The band gap of Na3SbSe4 (I-43m) should come to 0.93 eV (tolerance 0.01 eV). The biaxial strain in the (001) plane is varied, and each setting is calculated with PBE in the unnamed code. We can set up runs at -2.4, -1.2, 0, +1.2 and +2.4 % and at no other setting.

Run 1, at 0 %, yields 0.98 eV. Too high so far, and one run does not show which way to go. A second run at -1.2 % gives 0.92 eV. That is within the tolerance of the target, so the search stops here. By interpolation, the 0.93 eV mark falls near -1.00 %.